# Searching crystals that contain gallium for a target longitudinal speed of sound

This search looks among 12 crystals that contain gallium for one whose longitudinal speed of sound equals 4.849 km/s, within 0.200 km/s. Candidates are calculated one after the other with PET-OMAD-S in UPET. The mean atomic mass of each candidate is already known and is listed below.

```
candidate,structure,mean atomic mass (u)
NbGaC2,P3m1,46.66
AlGaInAs3,P3m1,72.72
TiGa3,I4/mmm,64.26
Ga3NiRu2,P-3m1,78.33
Al2Ga2InAs5,R3m,68.28
YAl2GaN4,C2/m,33.58
Ga2In4As3N3,Cm,72.13
Al3GaIn8P12,P1,60.04
Al2Ga2SbAs3,Pm,67.49
AlGaCdTe4,I-4,102.79
Ga3In2AuAs6,P3m1,90.44
Sc3Al2GaN6,R3,28.55
```

Earlier results for crystals that contain gallium show that those with a higher mean atomic mass mostly have a lower longitudinal speed of sound. The next candidate is chosen with this in mind.

The first calculation is for Al3GaIn8P12. Its longitudinal speed of sound comes out as 5.198 km/s.

The last result exceeds the target, so TiGa3 is calculated next, with a higher mean atomic mass of 64.26 u. It gives 5.279 km/s.

With TiGa3, the result moved away from the target instead of toward it. The mean atomic mass is a useful guide but not a complete one, and the search continues. Since the value is too high, a candidate with a higher mean atomic mass is chosen next. This is Al2Ga2InAs5, whose mean atomic mass is 68.28 u, and its result is 4.719 km/s.

That meets the target of 4.849 km/s within the tolerance, and the search stops after three runs.